To find which of 11 crystals of space group Fd-3m has a minimum direct gap of 6.93 eV within 0.20 eV, candidates are calculated singly with GLLB-SC in GPAW. Structures used here come from an earlier relaxation with PBEsol. Known values of the mean atomic mass for all candidates are given below.

```
candidate  mean atomic mass (u)
Si3N4                     20.04
GeO2                      34.88
AlTlO2                    65.84
Zr3N4                     47.10
SiO2                      20.03
TiO2                      26.62
SnS2                      60.94
Ta2Cd2O7                  63.52
Cd2Sb2O7                  52.76
CO2                       14.67
SnO2                      50.24
```

Earlier data on crystals of space group Fd-3m show that the minimum direct gap is mostly smaller where the mean atomic mass is higher. This holds for crystals of space group Fd-3m and directs the search.

The first candidate is TiO2, with a minimum direct gap of 5.75 eV. The result falls short of the target. CO2, whose mean atomic mass is lower at 14.67 u, follows and gives 6.80 eV. The search ends with this crystal, which meets the target of 6.93 eV after two runs.